The task: find the pressure that gives HfO2 (rutile) a band gap of 4.10 eV, within 0.01 eV. We use WC in Quantum ESPRESSO 7.5. Only the settings 0, 3, 6 and 12 GPa are available for a run, and the search stays within them.

Starting at 0 GPa, we find 3.93 eV. The search starts at the end of the available range, but the value there is too low. As a result, every remaining candidate lies on one side, and 6 GPa comes next. It yields 4.01 eV. Drawing a straight line through the last two results, we expect the target at about 12.8 GPa. The closest setting we can use is 12 GPa, which yields 4.10 eV. That is close enough to the target of 4.10 eV, and the search ends here.

The table below lists every run described above, in the order in which we make them.

```
pressure (GPa)  band gap (eV)
0                        3.93
6                        4.01
12                       4.10
```